## Worked exercise: screening crystals that contain magnesium for a given minimum direct gap

We searched among 8 crystals that contain magnesium for one with a minimum direct gap of 2.275 eV, within 0.100 eV, calculating the minimum direct gap of one candidate at a time with PBEsol in FLEUR MaX-R8.1. Before these calculations, the crystal structures had been relaxed with r2SCAN.

The mean atomic mass of each candidate was already known and was listed in the table below.

```
candidate,structure,mean atomic mass (u)
MgZn3Te2Se2,P3m1,79
CsMgCl3,P6_3/mmc,53
Mg2TeSe,I-42d,64
MgHgTe2,P3m1,120
KMgSb,P4/nmm,62
Mg4Zn3O7,R3m,29
CaMg2Bi2,P-3m1,101
MgO,zinc blende,20
```

Earlier data on crystals that contain magnesium showed a higher mean atomic mass mostly paired with a smaller minimum direct gap. The next candidate was chosen with this in mind.

1. The search started with CaMg2Bi2. Its minimum direct gap was 0.474 eV.
2. The value lay below the target, so the search moved to a lower mean atomic mass. For Mg2TeSe, with 64 u, the calculation gave 2.228 eV.

With the value inside the tolerance around the target of 2.275 eV, this crystal was the answer, found after two runs.